This entry records a search for the biaxial strain in the (10-10) plane at which Ga4InAs2P3 (R3m) has an effective electron mass of 0.140 mₑ, to within 0.007 mₑ. All runs use PBEsol in VASP. The accessible settings are limited to -2, -1, 0, +1 and +2 %, and the answer is therefore confined to these values.

At 0 %, the result was 0.060 mₑ. The value falls short of the target, and one run alone does not indicate the direction. A second run at +2 % gave 0.043 mₑ. Since the previous step led away from the target, -2 % was tried on the other side. The result was 0.177 mₑ. The last two results, joined by a straight line, indicate roughly -0.9 %. At -1 %, the closest setting, the result was 0.145 mₑ. The target is reached at -1 %, with 0.145 mₑ, after four runs.